### Which thickness of a film with (100) faces gives VReSi4 (C2/m) the wanted density of states near the Fermi level

For VReSi4 (C2/m), we look for the thickness of a film with (100) faces at which the density of states near the Fermi level equals 1.414 states/eV per atom to within 0.050 states/eV per atom. Each run uses PBE in Quantum ESPRESSO. We can run the calculation at 3.9, 7.7, 11.6 and 15.4 Å, but not at any other setting.

A first run at 7.7 Å yields 0.685 states/eV per atom. The first value is too low, and one point gives no direction. The run at 11.6 Å returns 0.558 states/eV per atom. Wrong direction: the next run goes to 3.9 Å, on the opposite side, and yields 1.398 states/eV per atom. This meets the target: at 3.9 Å the value is 1.398 states/eV per atom, after three runs.